Search of crystals of space group Pc for a specified value of shear modulus

The aim is to identify which of 13 crystals of space group Pc has a shear modulus of 45.8 GPa, within 3.0 GPa. The shear modulus is calculated for one candidate at a time, using PET-MAD-S 1.6 in UPET.

The volume per atom of each candidate is known from earlier calculations and is listed below.

<table>
<tr><th>candidate</th><th>volume per atom (Å³)</th></tr>
<tr><td>TaNbAsP</td><td>16.66</td></tr>
<tr><td>Nb2AsN</td><td>15.34</td></tr>
<tr><td>ZrWS4</td><td>19.11</td></tr>
<tr><td>HfTiTe4</td><td>27.69</td></tr>
<tr><td>CdPdP4</td><td>18.29</td></tr>
<tr><td>HfTiSe4</td><td>21.66</td></tr>
<tr><td>HfWS4</td><td>18.88</td></tr>
<tr><td>Al3Ga3Sb2As2P2</td><td>23.89</td></tr>
<tr><td>AlGaCu2Te4</td><td>27.42</td></tr>
<tr><td>HfWO4</td><td>10.94</td></tr>
<tr><td>TaNbW2Si6Ge2</td><td>14.29</td></tr>
<tr><td>In4As3P</td><td>27.72</td></tr>
<tr><td>WSnO5</td><td>13.56</td></tr>
</table>

The selection of candidates is guided by earlier results for crystals of space group Pc, in which a larger volume per atom mostly goes with a lower shear modulus.

The first calculation is carried out for AlGaCu2Te4 and yields a shear modulus of 23.2 GPa. Being below the target, this result points to a crystal with a smaller volume per atom. Al3Ga3Sb2As2P2, whose volume per atom is 23.89 Å³, gives 37.8 GPa. Fitting a straight line to the last two points gives a volume per atom of roughly 21.96 Å³ for the target. Among the candidates left, HfTiSe4, with 21.66 Å³, is closest. Its result is 36.2 GPa. The outcome for HfTiSe4 runs against the rule of thumb, as it moves away from the target. The volume per atom is therefore not a complete guide, and further candidates are considered. Since the result falls short of the target, the next candidate should have a smaller volume per atom. HfWS4, at 18.88 Å³, is selected and yields 43.2 GPa. The value agrees with the target of 45.8 GPa within the tolerance, so this crystal is the one being looked for.